## Picking one of the crystals that contain germanium by its volume per atom

Which of 11 crystals that contain germanium has a volume per atom of 26.626 Å³, within 0.200 Å³? To find out, we calculate the volume per atom for one candidate after another with GFN1-xTB in tblite 0.8.0.

Each candidate's mean atomic mass is known in advance, as shown in the following table.

| candidate | structure | mean atomic mass (u) |
|---|---|---|
| SiGe | Pmc2_1 | 50.36 |
| Si3Ge4Sn2C | R3m | 62.42 |
| Si5Ge4Sn3 | P31m | 65.59 |
| Si4Ge4SnC | R3m | 53.36 |
| Si5Ge5SnC | Cm | 52.86 |
| Ge9Sn | Cm | 77.24 |
| Ge5Sn4Pb | R3m | 104.52 |
| SiGe5 | I-4m2 | 65.21 |
| SiGe | P-6m2 | 50.36 |
| Ge7Sn3 | Cm | 86.45 |
| Si3Ge2 | Imm2 | 45.90 |

To pick candidates, we rely on what earlier results for crystals that contain germanium show: those with a higher mean atomic mass mostly also have a larger volume per atom.

For SiGe5, the first candidate, the calculation yields 23.933 Å³. Because the result is too low, we choose Ge7Sn3 next, whose mean atomic mass of 86.45 u is higher. Its value is 26.536 Å³. With this result the search is complete, as this crystal is the one we set out to find.